Searching crystals of three elements for a target minimum optical phonon frequency

Which of 9 crystals of three elements has a minimum optical phonon frequency of 102 cm⁻¹, to within 3 cm⁻¹? The minimum optical phonon frequency is calculated for one candidate at a time, with LDA in VASP.

Earlier calculations have already provided the volume per atom for all the candidates, which are listed here.

```
candidate           volume per atom (Å³)
ZnNiCu2 (P4/mmm)                    11.0
GaAlP2 (Pmc2_1)                     19.9
Ga4P3N (Amm2)                       17.3
NiCu2Hg (P4/mmm)                    12.8
SrAgAs (P6_3/mmc)                   23.3
ZnHgS2 (R3m)                        21.6
ScInSe3 (P6_3/mmc)                  25.5
Sc4InN5 (R-3m)                      11.2
AlGa2P3 (P3m1)                      19.8
```

In earlier results for crystals of three elements, crystals with a larger volume per atom have usually had a lower minimum optical phonon frequency. The search makes use of this trend.

For GaAlP2, the first candidate, the calculated minimum optical phonon frequency is 73 cm⁻¹. To bring the value up, we pick a crystal with a smaller volume per atom: Ga4P3N, at 17.3 Å³. This gives 74 cm⁻¹. This is too low, so the next candidate should have a smaller volume per atom: Sc4InN5, with 11.2 Å³. It gives 104 cm⁻¹. As this falls within the tolerance, the search ends with this crystal, after three runs in total.